I searched 11 crystals that contain zirconium for a formation energy of -0.635 eV/atom, allowing 0.100 eV/atom either way, calculating one candidate at a time with WC in SIESTA.

Here are the candidates with their mean nearest-neighbour distance, as found in earlier calculations:

```
candidate      structure  mean nearest-neighbour distance (Å)
ZrTi3Si4            Pmmm                               2.6325
ZrHfO4             I-4m2                               2.0613
SrZr2SnO6           Pmm2                               2.1342
Sr2ZrTiO6          Fm-3m                               2.1380
ZrWO5               I4mm                               1.8699
ZrHfTi2Si4          Pmmm                               2.6330
Zr6CN5             P-3m1                               2.2869
Ba2ZrPbO6         P4/mmm                               2.2719
ZrTi2MoSi4          Pmmm                               2.5811
ZrCoBi      half-Heusler                               2.6634
ZrHfMo4N6           P3m1                               2.1926
```

The choice of candidates follows earlier results for crystals that contain zirconium: there, those whose mean nearest-neighbour distance is larger mostly have a formation energy that is higher as well.

1. The first candidate was Ba2ZrPbO6. Its formation energy came out as -2.669 eV/atom.
2. Since the result was too low, the next candidate needed a larger mean nearest-neighbour distance. I chose ZrCoBi, with 2.6634 Å, and got -0.397 eV/atom.
3. The last two results place the target at a mean nearest-neighbour distance of about 2.6224 Å on a straight line. Nearest among the remaining crystals is ZrTi3Si4 (2.6325 Å), which gave -0.590 eV/atom.

The value is close enough to -0.635 eV/atom, so this crystal is the one I wanted, found after three runs.